The target is a shear modulus of 21.61 GPa for Ge (diamond), within 0.30 GPa, and the variable to adjust is the share of Ge replaced by Sn. Each run was a calculation with PBE in the unnamed plane-wave code. In practice, runs were possible at the following settings and no others: 0, 25, 50, 87.5 and 100 %.

Starting at 100 % gives a value of 20.54 GPa.
The first run used the setting at one end of the available range, and the value it gave was too low. This meant that only the settings on one side of it were left to try, so the next run used 87.5 %, which gave 21.41 GPa.
Since this is within the tolerance, the search stopped at this point, having taken two runs.